The in-plane stress of NbCrW2N4 (P3m1) depends on the biaxial strain in the (0001) plane. We seek the setting that gives -17.6 GPa, within 2.0 GPa, using calculations with r2SCAN in the unnamed code. Only the settings -2, -1, +1 and +2 % may be used for runs. Intermediate values are not accessible.

At +2 %, the initial run gives 13.6 GPa. We know from physics that more stretching needs more tensile stress. With the present value too high, the appropriate next setting is +1 %, and the calculation there gives 7.1 GPa.

A linear estimate from the last two results places the target near -2.8 %. We therefore run at -2 %, the nearest setting available, and obtain -16.4 GPa. The result therefore meets the target within the tolerance. In total, three runs were needed.